**Search over strain along [001] under uniaxial stress for a chosen minimum direct gap of Ba3SrO4 (Pm-3m)**

The target was a minimum direct gap of 3.591 eV for Ba3SrO4 (Pm-3m), within 0.004 eV, reached by varying the strain along [001] under uniaxial stress. The calculations used HSE06@PBE in GPAW 26.7.0. The calculations used structures relaxed beforehand with PBE. Runs were possible only at 0, +1.5, +3 and +4.5 %.

A first calculation at 0 % returned 3.626 eV. The search opened at an extreme setting. The value there exceeded the target, so the next run moved inward to +3 %, which yielded 3.560 eV. A linear estimate from the last two runs put the target near +1.6 %. The run at +1.5 %, the closest setting available, gave 3.591 eV. The tolerance was met at this point, and the search for 3.591 eV was complete.